## BaZr2PbO6 (Pmm2): finding the strain along [010] under uniaxial stress for a given mean nearest-neighbour distance

Question: at which strain along [010] under uniaxial stress does the mean nearest-neighbour distance of BaZr2PbO6 (Pmm2) reach 2.2122 Å, within 0.0005 Å? Calculations with SevenNet-0 in SevenNet answer it. Only the following settings are available: -1, -0.5, 0, +0.5 and +1 %.

At 0 %, the first run gives 2.2073 Å.

Because stretching a crystal usually moves its atoms apart and the current value is too low, the next setting to try is +1 %. This yields 2.2119 Å.

This lies within the tolerance. The search ends.